Question: which share of Sc replaced by Zr brings the lattice parameter c of Sc4GaIn (P-6m2) to 6.062 Å, within 0.010 Å? Method: PBE in GPAW. Calculations can be run at 0, 25, 50, 75 and 100 % and at no other settings.

First run: 6.155 Å at 25 %. This is too high. One run does not show which way to go, so a second run is made at 0 %. It gives 6.203 Å.

The last two points, joined by a straight line, meet the target at about 73 %. The closest setting on offer is 75 %. There the value is 6.009 Å. A straight line through the last two runs reaches the target at about 55 %. The nearest available setting is 50 %. It gives 6.062 Å. This lies close enough to the target of 6.062 Å. The search stops after four runs.